The aim is to find the biaxial strain in the (001) plane at which AlGa3P4 (P-43m) has an in-plane stress of −2.63 GPa, within 0.30 GPa. The runs were made with PBE in GPAW. For this question the available settings are -2.4, -1.2, +1.2 and +2.4 %. No other values can be computed.

A first run is made at +1.2 %. It gives 1.52 GPa. Here the value is too high, and more stretching needs more tensile stress. This points to −2.4 % as the next setting, which yields −3.36 GPa.

The target falls between the values at −2.4 % and +1.2 %. A run at −1.2 %, between the two, gives −1.61 GPa. The search ends without a match. The target, −2.63 GPa, lies between the results of the neighbouring settings −2.4 % and −1.2 %, and both miss it by more than the tolerance. The nearest is −2.4 % at −3.36 GPa, and linear interpolation places the target near −1.9 %.

Below, the same runs are summarized in a single table, ordered as they were carried out.

```
strain (%),in-plane stress (GPa)
1.2,1.52
-2.4,-3.36
-1.2,-1.61
```